Selection of a crystal with a required defect formation energy from hydrogen vacancies

From a set of 12 hydrogen vacancies, a crystal with a defect formation energy of 2.3 eV (tolerance 0.1 eV) is sought. The calculations are carried out with r2SCAN in VASP, for one candidate at a time.

The outward shift of the neighbours of each candidate is known from earlier calculations and is listed below.

| candidate | crystal structure | defect | mean outward shift of neighbours (Å) |
|---|---|---|---|
| LaYH6O6 | P-6 | H vacancy (site 2 of 2), cell of 27 atoms | 0.12 |
| NaH2N | Fddd | H vacancy, cell of 31 atoms | 0.04 |
| CsCaH3 | cubic perovskite | H vacancy, cell of 39 atoms | 0.03 |
| Li2PtH4 | I4/mmm | H vacancy, cell of 27 atoms | -0.01 |
| CaMg3H8 | Immm | H vacancy (next to 1 Ca, 1 H and 2 Mg), cell of 23 atoms | 0.02 |
| LaH2 | fluorite | H vacancy, cell of 47 atoms | 0.06 |
| LiHS | Pmc2_1 | H vacancy (site 1 of 2), cell of 23 atoms | 0.08 |
| Sr2FeH6 | Fm-3m | H vacancy, cell of 35 atoms | 0.03 |
| NaH | rock salt | H vacancy, cell of 53 atoms | 0.05 |
| KH2N | P2_1/m | H vacancy, cell of 31 atoms | 0.13 |
| H4NF | P6_3mc | H vacancy (site 2 of 2), cell of 35 atoms | 0.61 |
| HfH2 | I4/mmm | H vacancy, cell of 23 atoms | -0.03 |

In earlier results for hydrogen vacancies, those with a larger outward shift of the neighbours have, for the most part, a higher defect formation energy. The selection of candidates takes this into account.

Calculated first, the H vacancy in HfH2 gives a defect formation energy of 0.6 eV.

With the value too low, the H vacancy in H4NF is chosen next for its larger outward shift of the neighbours of 0.61 Å. The calculation returns 3.1 eV.

That is too high, so the next candidate has a smaller outward shift of the neighbours: the H vacancy in KH2N, at 0.13 Å. It gives 2.2 eV.

This is close enough to the target of 2.3 eV, and the search concludes with this crystal after three runs.